# Finding a suitable work function among single layers

The task was to find which of 12 single layers had a work function of 7.1 eV, within 0.1 eV. The work function was calculated with PBE+D3(BJ) in GPAW for one candidate at a time. From earlier calculations, the mean nearest-neighbour distance of every candidate was already known. These values are listed below.

\begin{tabular}{lr}
\hline
candidate & mean nearest-neighbour distance (Å) \\
\hline
ZrSnSe3S & 2.63 \\
ZrCl & 2.63 \\
AgF2 & 2.10 \\
HfTeS2 & 2.58 \\
HfNbS4 & 2.49 \\
YTe3 & 3.10 \\
ZrSnSe2S2 & 2.58 \\
CeTe3 & 3.15 \\
HfTaSe4 & 2.62 \\
HfTaSe2S2 & 2.53 \\
AuSe & 2.48 \\
ZrMoTe2Se2 & 2.66 \\
\hline
\end{tabular}

Since earlier results for single layers mostly paired a larger mean nearest-neighbour distance with a smaller work function, this was used to decide which candidate to try. The search began with CeTe3. Its work function came out as 4.6 eV. Because the result was too low, the search turned to a smaller mean nearest-neighbour distance. AuSe, with a mean nearest-neighbour distance of 2.48 Å, gave 4.9 eV. Since the result was below the target, I moved to a smaller mean nearest-neighbour distance and took AgF2 (2.10 Å). This gave 7.1 eV. This crystal was therefore the one sought, found after three runs.